## HfTi3N4 (C2/m): solving for the biaxial strain in the (100) plane at a wanted density

For HfTi3N4 (C2/m), I searched for the biaxial strain in the (100) plane that gives a density of 7.666 g/cm³ within 0.010 g/cm³, using SevenNet-0 in SevenNet 0.13.0. There are no runs outside -2.4, -1.2, 0, +1.2 and +2.4 %, so intermediate settings cannot be checked.

A first run at +1.2 % yields 7.625 g/cm³. The last value is too low, and stretching a crystal usually lowers its density. The next setting is therefore −1.2 %, with a result of 7.773 g/cm³.

Fitting a line through the last two results puts the target near +0.5 %. I ran the nearest setting, 0 %: 7.697 g/cm³. Result: no match. The neighbouring settings 0 % and +1.2 % straddle 7.666 g/cm³, and neither is within the tolerance. 0 % is nearest, at 7.697 g/cm³, and a linear estimate between them places the target at about +0.5 %.